The question in this section is which of 10 crystals of space group R-3 has a band gap of 4.41 eV, to within 0.10 eV. The band gap was calculated one candidate at a time with PBE0@PBE in GPAW. All structures had first been relaxed with r2SCAN, and these relaxed structures were then used for the calculations. For each candidate, the known mean atomic mass is shown in the table below.

| candidate | mean atomic mass (u) |
|---|---|
| TlSbO3 | 74.83 |
| TaPb2BiO6 | 90.03 |
| Ba2TaBiO6 | 76.06 |
| ZnSnO3 | 46.42 |
| TaSn2BiO6 | 72.33 |
| NaSbF6 | 32.34 |
| Sr2TaBiO6 | 66.12 |
| Mg6WTeO12 | 32.46 |
| TaNbAg2O6 | 58.56 |
| Mg6TeSeO12 | 27.22 |

The choice of candidates was guided by earlier results for crystals of space group R-3, in which a higher mean atomic mass is mostly accompanied by a smaller band gap.

1. The first candidate is NaSbF6, and its band gap comes out as 8.54 eV.
2. The value is above the target, so the next candidate has a higher mean atomic mass. This is TaPb2BiO6 (90.03 u), which gives 3.59 eV.
3. A linear estimate based on the last two results suggests a mean atomic mass of about 80.47 u. Of the remaining crystals, Ba2TaBiO6 (76.06 u) lies nearest to this, and its result is 4.40 eV.

This is within the tolerance, so this crystal is the one that was being looked for.